# Determination of the biaxial strain in the (0001) plane at which Mg2ZnO3 (P-3m1) attains a target density

The question addressed here was at which biaxial strain in the (0001) plane the density of Mg2ZnO3 (P-3m1) would equal 4.972 g/cm³ to within 0.020 g/cm³. It was answered with LDA calculations in CP2K 2026.2. The grid of settings comprised -2.4, -1.2, 0, +1.2 and +2.4 % only.

At 0 %, the initial calculation yielded 4.808 g/cm³.

Because stretching a crystal usually lowers its density, and the result up to that point was too low, -1.2 % was chosen next. It gave 4.894 g/cm³.

According to a linear estimate based on the last two runs, the target lay at about -2.3 %. The next run was therefore made at -2.4 %, giving 4.984 g/cm³.

With this result inside the tolerance, the search ended.